At which pressure does the mean nearest-neighbour distance of Hf3Nb3C4 (P3m1) reach 2.193 Å, within 0.001 Å? Calculations with MACE-MPA-0 in MACE answer this. Calculations are available only at 0, 2.5, 5 and 7.5 GPa.

The first run, at 0 GPa, gives 2.212 Å. With the value too high and given that pressure usually brings the atoms closer together, the next run uses 5 GPa. It gives 2.199 Å.

A linear estimate from the last two runs puts the target near 7.3 GPa. The closest setting available is 7.5 GPa, which gives 2.193 Å. The target 2.193 Å is met within the tolerance, which ends the search after three runs.

The runs are given below in the sequence in which they were performed.

| pressure (GPa) | mean nearest-neighbour distance (Å) |
|---|---|
| 0 | 2.212 |
| 5 | 2.199 |
| 7.5 | 2.193 |